Calculations with PBE in VASP were run on 11 crystals of space group P6_3cm, one at a time, to find one whose formation energy reached -1.73 eV/atom within 0.07 eV/atom.

Known from previous calculations, the volume per atom of the candidates was as follows.

<table>
<tr><th>candidate</th><th>volume per atom (Å³)</th></tr>
<tr><td>Li8RhO6</td><td>9.8</td></tr>
<tr><td>Sc2ZnNi</td><td>17.6</td></tr>
<tr><td>Li8CoSe6</td><td>20.7</td></tr>
<tr><td>Mg8Fe3Sn</td><td>19.5</td></tr>
<tr><td>ScAgO3</td><td>12.7</td></tr>
<tr><td>LaAgO3</td><td>15.7</td></tr>
<tr><td>Dy2AlFe</td><td>21.2</td></tr>
<tr><td>Mg2MnNi</td><td>16.3</td></tr>
<tr><td>Tb2AlCo</td><td>21.2</td></tr>
<tr><td>Li8CoS6</td><td>17.8</td></tr>
<tr><td>Sm6Mg2AlFe3</td><td>23.6</td></tr>
</table>

The next candidate was chosen using earlier results for crystals of space group P6_3cm, in which a larger volume per atom mostly came with a higher formation energy.

A first calculation on Li8CoS6 gave a formation energy of -1.02 eV/atom.

Too high, so a crystal with a smaller volume per atom was taken next: ScAgO3 (volume per atom 12.7 Å³). It gave -1.67 eV/atom.

The search ended with ScAgO3, whose result of -1.67 eV/atom met the target. Total: two runs.